Which of the crystals that contain selenium reaches a given minimum direct gap

The question here is which of 16 crystals that contain selenium reaches a minimum direct gap of 0.264 eV, within 0.040 eV. Candidates are calculated one after the other with rVV10, using the unnamed code. The table below lists the mean nearest-neighbour distance of each candidate, taken from earlier calculations.

```
candidate,mean nearest-neighbour distance (Å)
MoTeSe (P-3m1),2.64
H6SeC8 (P2_1),1.22
WTeSe (Cm),2.64
GaSe (C2/m),2.49
GeBiSbSe4 (R3m),2.86
Sc3BiTe2Se4 (Cm),2.78
WMoSe4 (P-6m2),2.57
W3MoSe8 (P-6m2),2.57
Sb6Te4Se4S (Cm),2.95
MoSe2 (P-6m2),2.57
WMo3Te6Se2 (Imm2),2.70
PtSn2Se3S3 (Cm),2.58
Sb2TeSe2 (R3m),2.97
Ge2SeS (Pmn2_1),2.54
ZnPbSe2 (P3m1),2.61
SnSeS (Cm),2.68
```

Within crystals that contain selenium, previous results show an opposite trend between the two properties: as the mean nearest-neighbour distance increases, the minimum direct gap mostly decreases. The next candidate is chosen with this in mind. The search starts with ZnPbSe2, whose minimum direct gap turns out to be 1.164 eV. The last result is too high, so a crystal with a larger mean nearest-neighbour distance is next: Sb2TeSe2, whose mean nearest-neighbour distance is 2.97 Å. It gives 0.283 eV. This crystal meets the target of 0.264 eV, which ends the search.